At what biaxial strain in the (010) plane does ZrTi2NbSi6Ge2 (C222) reach a volume per atom of 14.769 Å³, within 0.040 Å³? To find out, I run calculations with PBEsol in the unnamed code. The setup allows runs at -1.6, -0.8, 0, +0.8 and +1.6 %, with no settings in between or beyond these.

First run: at 0 %, the value is 14.955 Å³. The value so far is too high. Since stretching a crystal usually gives it more volume, the next run moves to −1.6 %, which gives 14.579 Å³. A straight line through the last two runs reaches the target at about −0.79 %. The nearest available setting is −0.8 %, which gives 14.767 Å³. This meets the target of 14.769 Å³ within the tolerance, which ends the search.